For AlBN2 (P-4m2), the biaxial strain in the (110) plane is varied until the calculated density equals 3.39 g/cm³ within 0.01 g/cm³. All runs use MACE-MPA-0 in MACE. Calculations are available only at the settings -1, 0, +1 and +2 %.

The search begins at 0 %, where the result is 3.35 g/cm³. The value so far is too low. Since stretching a crystal usually lowers its density, the next run used −1 %, which gave 3.39 g/cm³. That result is within the tolerance, and the search is complete after two runs.